The biaxial strain in the (0001) plane at which the minimum direct gap of ScZnInO4 (R3m) equals 1.759 eV within 0.004 eV is sought. Calculations are carried out with PBE in VASP 6.6.1. Runs are possible at the following settings only: -1, 0, +1 and +2 %.

At 0 %, a value of 1.747 eV is obtained in the first run. The value obtained so far lies below the target. To determine the direction in which to proceed, a run at +2 % is added, and 1.608 eV is obtained. The direction of the last step was incorrect. A run in the opposite direction, at -1 %, gives 1.766 eV. Neither -1 % nor 0 % gives a result within the tolerance, although the target of 1.759 eV lies between their results and no setting exists between them. The nearest result is 1.766 eV, obtained for -1 %. By straight-line interpolation, the target would be reached at about -0.6 %.